Our target is a defect formation energy of 1.835 eV, within 0.100 eV, among 9 beryllium vacancies in crystals that contain beryllium. The defect formation energy is calculated one crystal at a time with MACE-MPA-0 in MACE 0.3.16.

From earlier calculations we already know the outward shift of the neighbours of each candidate:

```
candidate	crystal structure	defect	mean outward shift of neighbours (Å)
Be5SO4	R3m	Be vacancy (site 1 of 5), cell of 39 atoms	0.181
Be4CdSe2S3	R3m	Be vacancy (site 2 of 4), cell of 29 atoms	0.116
Be	hcp	Be vacancy, cell of 71 atoms	-0.002
BeSO4	I-4	Be vacancy, cell of 29 atoms	0.137
Be12Pt	I4/mmm	Be vacancy (site 2 of 3), cell of 51 atoms	-0.040
Be4Se3S	P-43m	Be vacancy, cell of 63 atoms	0.024
Mg2BeSeS2	P3m1	Be vacancy, cell of 23 atoms	0.186
ZrBe5	P6/mmm	Be vacancy (8-fold site), cell of 53 atoms	0.007
BeGeAsP	R3m	Be vacancy, cell of 27 atoms	-0.157
```

Earlier results for beryllium vacancies in crystals that contain beryllium show that those with a larger outward shift of the neighbours mostly have a higher defect formation energy. We use this to guide the choice.

Our first calculation, for the Be vacancy in Be4Se3S, gives 2.542 eV.

The value is too high. Going to a smaller outward shift of the neighbours, the next candidate is the Be vacancy in Be at -0.002 Å, giving 0.841 eV.

By a linear estimate, the target should sit at an outward shift of the neighbours near 0.013 Å. So we try the Be vacancy in ZrBe5, whose outward shift of the neighbours of 0.007 Å is closest, and obtain 1.819 eV.

This is the crystal we were looking for, found after three runs.